Finding a wanted minimum optical phonon frequency among crystals of space group Cm

Among 11 crystals of space group Cm, I searched for one with a minimum optical phonon frequency of 179 cm⁻¹, within 4 cm⁻¹. The calculations used PET-OMat-S in UPET, one candidate per run. Earlier calculations give the bulk modulus of each candidate. Here they are:

```
candidate     bulk modulus (GPa)
YScAlN3                    160.2
Ge2BiSb3Te8                 30.6
Ti4Nb4C5                   192.3
NiCu2Pt                    178.9
Ga8In2Sb5As5                48.0
TiTaSiGe                   141.6
Ga2In2SbP3                  56.2
Ge13C3                      72.8
MgZn3Se4                    52.6
HfTi7Si8                   145.3
Al4Cu4PdSn                 103.7
```

I went by a trend seen in earlier results for crystals of space group Cm. Those with a higher bulk modulus mostly have a higher minimum optical phonon frequency.

The first candidate is Ga8In2Sb5As5. Its minimum optical phonon frequency comes out as 30 cm⁻¹. That is too low. So the next candidate has a higher bulk modulus: Ti4Nb4C5, at 192.3 GPa. It gives 177 cm⁻¹. So this is the crystal that meets 179 cm⁻¹.